**Finding the biaxial strain in the (001) plane that gives LaClO (P4/nmm) its wanted maximum zone-centre phonon frequency without LO shift**

At which biaxial strain in the (001) plane does the maximum zone-centre phonon frequency without LO shift of LaClO (P4/nmm) reach 425.7 cm⁻¹, within 3.0 cm⁻¹? Calculations with PBE in VASP answer this. Only the settings -3, -1.5, 0, +1.5 and +3 % are available for a run, and the search stays within them.

The search begins at 0 %, which gives 447.8 cm⁻¹. The value is too high, but one run cannot tell us the direction. So we try +1.5 % and obtain 435.4 cm⁻¹.

Drawing a straight line through the last two results, we expect the target at about +2.7 %. The closest setting we can use is +3 %, which yields 423.8 cm⁻¹. With this value inside the tolerance, no further run is needed.

We now gather the runs described so far into one table, keeping the order in which they are carried out.

| strain (%) | max. phonon at Γ, no LO shift (cm⁻¹) |
|---|---|
| 0 | 447.8 |
| 1.5 | 435.4 |
| 3 | 423.8 |